Selecting from crystals that contain gallium a crystal with a required maximum zone-centre phonon frequency without LO shift

Which of 8 crystals that contain gallium has a maximum zone-centre phonon frequency without LO shift of 376.15 cm⁻¹, within 4.00 cm⁻¹? To find out, the maximum zone-centre phonon frequency without LO shift was calculated for one candidate after another with LDA in CP2K. The following table shows the bulk modulus of each candidate, which was obtained in earlier calculations.

```
candidate    structure  bulk modulus (GPa)
Ga2SeS           P-6m2                  35
Ga3SbAsP          P3m1                  69
Al2GaAs2P        I-4m2                  79
GaSe          P6_3/mmc                  32
GaIn2Sb2P        I-4m2                  56
Al2Ga2SbAs3         Pm                  69
Al2Ga2SbP3          Pm                  79
Al2GaAs3          P3m1                  74
```

Among crystals that contain gallium, previous results show that the maximum zone-centre phonon frequency without LO shift is mostly higher where the bulk modulus is higher, so the choice was guided by the bulk modulus.

For the first candidate, GaIn2Sb2P, the maximum zone-centre phonon frequency without LO shift is 295.12 cm⁻¹. Since the result is too low, I moved to Al2GaAs2P, whose bulk modulus is higher at 79 GPa, and this gives 423.02 cm⁻¹. As this is too high, a crystal with a lower bulk modulus was needed, and Ga3SbAsP, at 69 GPa, gives 358.70 cm⁻¹. A linear estimate based on the last two results suggests a bulk modulus of about 72 GPa. Of the remaining crystals, Al2GaAs3 (74 GPa) lies nearest to this, and its result is 377.79 cm⁻¹. This is within the tolerance, so this crystal is the one that was being looked for.